The question is which biaxial strain in the (001) plane brings the minimum direct gap of Cd2SeS (P-4m2) to 0.557 eV, within 0.010 eV. It is answered with BLYP in Quantum ESPRESSO. The structures used here come from an earlier relaxation with PBEsol. The data set covers 0, +1.5, +3 and +4.5 % and no other settings.

First run: at +3 %, 0.635 eV. This is too high. One run does not show which way to go, so a second run is made at +4.5 %. It gives 0.563 eV. The run at +4.5 % gives 0.563 eV and meets the target of 0.557 eV. It took two runs in all.